Volume per atom of Ga2O3 (R-3c) as a function of strain along [11-20] under uniaxial stress

This search varies the strain along [11-20] under uniaxial stress for Ga2O3 (R-3c). The target is a volume per atom of 9.64 Å³, give or take 0.01 Å³. The calculations use PET-OMAD-S in UPET. We can run at -2.4, -1.2, 0, +1.2 and +2.4 %. No other settings are possible.

The first run, at +1.2 %, gives 9.77 Å³. So far the result is too high. Since stretching a crystal usually gives it more volume, the next run uses 0 %. The result is 9.72 Å³.

By a linear estimate, the target lies at about -1.9 %. The next run is at -2.4 %, the nearest available setting. It yields 9.64 Å³. This is within the tolerance of the target, 9.64 Å³. The search ends here, after three runs.